Which of the crystals that contain bismuth reaches the wanted volume per atom?

This page follows a search among 9 crystals that contain bismuth for a volume per atom of 25.624 Å³, within 0.500 Å³. Each candidate gets its own CHGNet 0.3.0 calculation in the chgnet package.

The table lists the mean atomic mass of each candidate, which is already known.

```
candidate,structure,mean atomic mass (u)
NaTi2BiO6,C2/m,42
AlBiO3,P4mm,57
YPtBi,half-Heusler,164
ScGaBi2O6,R3,63
AlBiO3,R3m,57
BiFeO3,R3c,63
LaTi2BiO6,R32,54
PdBi,NiAs type,158
RbTl2Bi,Heusler,176
```

Earlier results for crystals that contain bismuth show that those with a higher mean atomic mass mostly have a larger volume per atom. We use this to guide the choice.

The first candidate is ScGaBi2O6, and its volume per atom comes out as 13.201 Å³. The value falls short, and PdBi (mean atomic mass 158 u, which is higher) comes next, giving 23.220 Å³. This is too low, so we move to a crystal with a higher mean atomic mass: RbTl2Bi, with 176 u. It gives 36.048 Å³. A straight line through the last two results puts the target at a mean atomic mass of about 161 u. Of the crystals left, YPtBi comes nearest, with 164 u. It gives 25.783 Å³. This crystal matches the target of 25.624 Å³, and the search ends.